## Search over strain along [001] under uniaxial stress for a target mean nearest-neighbour distance of MgZn2Se3 (Imm2)

The aim was to find the strain along [001] under uniaxial stress at which the mean nearest-neighbour distance of MgZn2Se3 (Imm2) reached 2.4779 Å, within 0.0006 Å. Each run was an r2SCAN calculation in GPAW. Only 0, +1.5, +3 and +4.5 % were available as settings for the runs.

The first run, at 0 %, gave 2.4671 Å. The value so far was too low. Since stretching a crystal usually moves its atoms apart, the next run used +3 %, which gave 2.4743 Å. From the last two runs, a linear estimate placed the target near +4.5 %. The closest setting that could be used was +4.5 %, where the value was 2.4782 Å. This met the target within the tolerance. In all, three runs were made.

The following table records every run described above, in order of execution.

| strain (%) | mean nearest-neighbour distance (Å) |
|---|---|
| 0 | 2.4671 |
| 3 | 2.4743 |
| 4.5 | 2.4782 |